The question is which of 11 crystals that contain oxygen has a longitudinal speed of sound of 5.35 km/s, within 0.09 km/s. I calculate the longitudinal speed of sound with PET-OMat-S in UPET, one candidate at a time. We already have the volume per atom for every candidate from earlier calculations. They are:

```json
[
  {"candidate": "Al2O3", "structure": "R-3c", "volume per atom (Å³)": 8.8},
  {"candidate": "SrO", "structure": "rock salt", "volume per atom (Å³)": 17.6},
  {"candidate": "YCoO3", "structure": "cubic perovskite", "volume per atom (Å³)": 10.3},
  {"candidate": "CuPtSeO", "structure": "R3m", "volume per atom (Å³)": 14.7},
  {"candidate": "Gd2O3", "structure": "P-4m2", "volume per atom (Å³)": 16.6},
  {"candidate": "CsBiO3", "structure": "cubic perovskite", "volume per atom (Å³)": 17.3},
  {"candidate": "CuRhO2", "structure": "R-3m", "volume per atom (Å³)": 12.0},
  {"candidate": "ErSbO4", "structure": "I-4m2", "volume per atom (Å³)": 15.0},
  {"candidate": "TaSi2BiO8", "structure": "I-4m2", "volume per atom (Å³)": 11.8},
  {"candidate": "MgHgW2O8", "structure": "P2", "volume per atom (Å³)": 12.7},
  {"candidate": "MoO3", "structure": "P4/nmm", "volume per atom (Å³)": 14.6}
]
```

Earlier results for crystals that contain oxygen show that those with a larger volume per atom mostly have a lower longitudinal speed of sound, and I use that to guide the choice.

I start with CuPtSeO, which gives 4.09 km/s. Too low, so I move to a smaller volume per atom. MgHgW2O8 has 12.7 Å³ and comes out at 4.65 km/s. Going by a straight line through the last two results, the target lies near a volume per atom of 10.2 Å³. The closest remaining candidate is YCoO3, at 10.3 Å³, which gives 6.86 km/s. Too high, so I move to a larger volume per atom. CuRhO2 has 12.0 Å³ and comes out at 5.39 km/s. That is within the tolerance, so this is the crystal the search was for.